For BaSrZrSnO6 (F-43m), the strain along [001] under uniaxial stress is sought at which the mean nearest-neighbour distance equals 2.2446 Å within a tolerance of 0.0007 Å. The mean nearest-neighbour distance is calculated with PET-OMat-S using UPET 0.3.1. Calculations are available only at -1.5, 0, +1.5 and +3 %.

The first run, at 0 %, gives 2.2577 Å. So far the result is too high. It is known that stretching a crystal usually moves its atoms apart. The search therefore moves to −1.5 %, and the result there is 2.2447 Å. This is within the tolerance of the target, and the search ends here.